## Looking through crystals that contain tungsten for a set formation energy

Here are 13 crystals that contain tungsten. We want one whose formation energy comes to -0.1612 eV/atom, within 0.0400 eV/atom. Candidates are calculated one after another with LDA in SIESTA. The mean nearest-neighbour distance of every candidate is known from previous calculations. Here they are.

| candidate | mean nearest-neighbour distance (Å) |
|---|---|
| WMo3Te8 (Pmm2) | 2.716 |
| PtWSe4 (Pmn2_1) | 2.506 |
| Ti3Al2W3C4 (P-3m1) | 2.204 |
| TiW2CN2 (Amm2) | 2.141 |
| TaW2Mo (P4/mmm) | 2.734 |
| WMoTe4 (Pmma) | 2.719 |
| Ta6WSi7 (C2/m) | 2.481 |
| Ta6WC7 (C2/m) | 2.193 |
| WMoSe4 (Pmn2_1) | 2.541 |
| Ba2MgWSe6 (Fm-3m) | 2.695 |
| WMo3Se2S6 (Cm) | 2.411 |
| Ti2NbWO8 (Pm) | 1.941 |
| NiWSi4 (C2/m) | 2.337 |

Past calculations on crystals that contain tungsten point to a trend. A larger mean nearest-neighbour distance mostly comes with a higher formation energy. This guides the choice of candidates.

The first calculation is for NiWSi4. It yields -0.2504 eV/atom. The result falls short. We turn to a crystal with a larger mean nearest-neighbour distance: WMo3Se2S6, at 2.411 Å. Its result is -1.0419 eV/atom. With WMo3Se2S6, the value went the wrong way. The mean nearest-neighbour distance clearly does not tell the whole story. We continue. Next comes Ba2MgWSe6, chosen for its larger mean nearest-neighbour distance of 2.695 Å because the last result was too low, and it yields -1.1260 eV/atom. The guide misleads here. The result for Ba2MgWSe6 moved away from the target, showing that the mean nearest-neighbour distance is not everything. We keep going. Since the value falls short of the target, TaW2Mo follows, with a larger mean nearest-neighbour distance of 2.734 Å. It yields -0.0913 eV/atom. The result is too high. The next pick is WMo3Te8, with a smaller mean nearest-neighbour distance of 2.716 Å. It returns -0.2000 eV/atom. The result falls within the tolerance. This is the crystal the search set out to find.